**Search among films with (110) faces for a given surface energy**

Calculations with PBEsol in VASP were made for one candidate after another, to find among 10 films with (110) faces one with a surface energy of 1.98 J/m² within 0.09 J/m².

The mean nearest-neighbour distance of each candidate was known from earlier calculations and is listed in the table below.

```
candidate      crystal structure    film  mean nearest-neighbour distance (Å)
Co2CuPt(110)                Pmmm   8.4 Å                                 2.45
VFe(110)               CsCl type  16.1 Å                                 2.41
SnSe(110)              rock salt  14.7 Å                                 2.86
AlCoNiRu(110)              F-43m   8.1 Å                                 2.45
W2MoSi6(110)                Fmmm   3.9 Å                                 2.38
RhPb(110)              CsCl type  11.7 Å                                 2.79
Mg3ZnO4(110)              P4/mmm   6.3 Å                                 2.10
NiPtSi2(110)                P4mm   6.9 Å                                 2.35
LuAlNiRe(110)              F-43m   4.4 Å                                 2.53
HgPtSn(110)         half-Heusler   4.5 Å                                 2.72
```

For films with (110) faces, earlier results showed that the surface energy was mostly lower where the mean nearest-neighbour distance was larger. The search made use of this. Calculation began with HgPtSn(110), whose surface energy came out at 0.82 J/m². This was too low, so a crystal with a smaller mean nearest-neighbour distance came next: VFe(110), with 2.41 Å. It gave 2.63 J/m². The linear estimate from the last two results pointed to a mean nearest-neighbour distance of about 2.52 Å, and LuAlNiRe(110), whose mean nearest-neighbour distance was 2.53 Å, came closest of the remaining crystals. It gave 1.28 J/m². The value lay below the target. Co2CuPt(110), with a smaller mean nearest-neighbour distance of 2.45 Å, was calculated next and gave 1.98 J/m². With this result, the crystal that had been sought was found after four runs.